## ZrS2 (single layer): determination of the strain along the line at right angles to a shortest lattice vector under uniaxial stress required for a specified maximum zone-centre phonon frequency without LO shift

This memo sets out a search for the strain along the line at right angles to a shortest lattice vector under uniaxial stress giving ZrS2 (single layer) a maximum zone-centre phonon frequency without LO shift of 342.2 cm⁻¹ within 0.7 cm⁻¹, using PBEsol calculations in VASP. The settings that can be calculated are 0, +1.2, +2.4 and +4.8 %. Values in between cannot be run.

A first calculation at +4.8 % yields 328.2 cm⁻¹. Because the first setting was at the edge of the range and its value was too low, the remaining settings all lie in one direction. +2.4 % follows and returns 335.2 cm⁻¹. A straight line through the last two runs reaches the target at about 0.0 %. The nearest available setting is 0 %, which gives 342.5 cm⁻¹. This meets the target of 342.2 cm⁻¹ within tolerance. The search is complete after three runs.